# Matching a target minimum direct gap within crystals of space group P-6m2

Which of 11 crystals of space group P-6m2 has a minimum direct gap of 0.684 eV, within 0.070 eV? I calculate the minimum direct gap with LDA in GPAW, one candidate at a time. Earlier calculations provide the volume per atom for all candidates, as follows.

| candidate | volume per atom (Å³) |
|---|---|
| La2BrNF2 | 19.863 |
| In2SeS | 26.433 |
| SrLiAs | 22.692 |
| NaZnCO3F | 10.589 |
| CsBa2PI2 | 40.719 |
| Y2BrNF2 | 16.596 |
| NaNbSeS | 18.056 |
| BN | 8.603 |
| Mg2PBr | 23.523 |
| GaS | 20.778 |
| Sc2BrNF2 | 13.891 |

Earlier results for crystals of space group P-6m2 show that those with a larger volume per atom mostly have a smaller value of minimum direct gap. I use this to choose the next candidate.

My first run is for Sc2BrNF2, and the result is 1.910 eV. That is too high, so I take a crystal with a larger volume per atom next: Mg2PBr, whose volume per atom is 23.523 Å³. It gives 0.707 eV. With this crystal the search is complete after two runs.